**MoTe2 (P6_3/mmc): finding the pressure for a given band gap**

Find the pressure that brings the band gap of MoTe2 (P6_3/mmc) to 0.620 eV within 0.005 eV. Calculations use rev-vdW-DF2 in VASP 6.6.1. Calculations can only be run at the following settings: 0, 0.5, 1 and 1.5 GPa.

We start at 0.5 GPa and obtain 0.656 eV. This is too high, and one run does not show which way to go, so a second run is made at 1.5 GPa. It gives 0.592 eV. Linearly, the target would lie at about 1.06 GPa. The closest setting available is 1 GPa. It gives 0.622 eV. This is within the tolerance of the target, so the search ends here.